Which of 8 crystals of space group P2_1/c has a minimum direct gap of 1.4 eV, within 0.1 eV? I calculate the minimum direct gap one candidate at a time with PBEsol in VASP 6.6.1.

Known formation energies from earlier calculations, one per candidate:

| candidate | formation energy (eV/atom) |
|---|---|
| ZrTiPb2O6 | -2.4737 |
| HgPdO2 | -0.4577 |
| ZrTiO4 | -3.2991 |
| RbBSe3 | -0.5449 |
| CsBSe3 | -0.5800 |
| SnTe2O6 | -1.3003 |
| Na2Zn2S3 | -0.9006 |
| LiBeN | -0.9466 |

I rely on a trend from earlier results for crystals of space group P2_1/c: those whose formation energy is higher mostly have a minimum direct gap that is smaller.

First, ZrTiO4: 2.2 eV. Above the target, so the next candidate should have a higher formation energy. ZrTiPb2O6, at -2.4737 eV/atom, gives 1.3 eV. This crystal meets the target, which ends the search after two runs.